# Thickness of a film with (10-10) faces required for a target mean nearest-neighbour distance in AlAs (wurtzite)

The question was at which thickness of a film with (10-10) faces the mean nearest-neighbour distance of AlAs (wurtzite) reached 2.4266 Å, within 0.0010 Å. It was answered with PBE calculations in VASP 6.6.1. Runs were available for 3.5, 7, 10.5 and 14 Å, and only for these.

At 14 Å, the starting point, the result was 2.4514 Å. The value from the first run was too high. That run had used an extreme setting, so all remaining settings lay on one side of it, and 7 Å came next, giving 2.4269 Å. This was within the tolerance, and the search ended after two runs.